## On the thickness of a film with (11-20) faces required for a given surface energy of ZrSiC2 (R3m)

This section seeks the thickness of a film with (11-20) faces that brings the surface energy of ZrSiC2 (R3m) to 1.245 J/m² within 0.020 J/m², using a series of PET-OMAD-S calculations in UPET. The set of settings at which calculations were possible is limited to 5, 6.6, 8.3 and 9.9 Å.

Calculated at 5 Å, the value is 1.579 J/m². A value that is too high at an extreme setting leaves only one direction open. Accordingly, 6.6 Å was examined next, and it gave 1.406 J/m². The last step moved the value in the right direction but not far enough, so the next calculation goes further, to 8.3 Å. It gives 1.341 J/m². The value approached the target without reaching it, so the setting is taken further, to 9.9 Å, where the result is 1.241 J/m². The target is thus reached within the tolerance, and the search ends here.